## Thickness of a film with (0001) faces required for a target minimum direct gap in Na3Bi (P6_3/mmc)

Calculations with r2SCAN in VASP 6.6.1 determine the thickness of a film with (0001) faces at which Na3Bi (P6_3/mmc) has a minimum direct gap of 0.586 eV, to within 0.007 eV. The available settings are limited to 4.8, 9.6, 14.4 and 19.2 Å.

Run 1 at 19.2 Å yields 0.446 eV.
The first run used the setting at one end of the range, and its value came out too low. That leaves only the settings on one side, so 14.4 Å is tried next. It gives 0.473 eV.
Not far enough yet. Continuing in the same direction to 9.6 Å: 0.555 eV.
The step was in the right direction but too small. At 4.8 Å, further along, the result is 0.584 eV.
This is within tolerance. The search ends.

Runs, in order of execution:

```
thickness (Å)  minimum direct gap (eV)
19.2                             0.446
14.4                             0.473
9.6                              0.555
4.8                              0.584
```